### Searching crystals that contain oxygen for a wanted effective electron mass

We have 14 crystals that contain oxygen. We want one with an effective electron mass of 0.789 mₑ, give or take 0.090 mₑ. Each candidate is calculated in turn, using PBE+U in the unnamed code. Each candidate's band gap is known from earlier calculations. The table lists them.

```
candidate,structure,band gap (eV)
SrCaTi2O6,Cmmm,2.332
Ba2ZrTiO6,P4/mmm,2.473
Zr2HfSiO8,Cmm2,2.566
TiSiO4,F-43m,4.103
Zr2SiGeO8,Cmm2,2.485
SrCaZr2O6,Cmmm,3.275
GaInCu2O4,P-3m1,0.830
Ba2TiSnO6,Pmm2,1.790
La2SnPbO6,R-3,2.583
Sr2TiSnO6,P4/mmm,2.298
La2TiPbO6,R-3,2.307
BaSrZr2O6,R3m,3.304
Ba2TiPbO6,P4/mmm,0.534
ZrSiO4,F-43m,4.891
```

For crystals that contain oxygen, past results show a trend. When the band gap is larger, the effective electron mass is mostly larger as well. We let this guide the search.

The first candidate is Ba2TiSnO6. Its effective electron mass comes out at 0.343 mₑ.

With the result below the target, the search moved to SrCaTi2O6, whose band gap is larger at 2.332 eV, and obtained 0.746 mₑ.

This crystal meets the target, 0.789 mₑ, and we stop after two runs.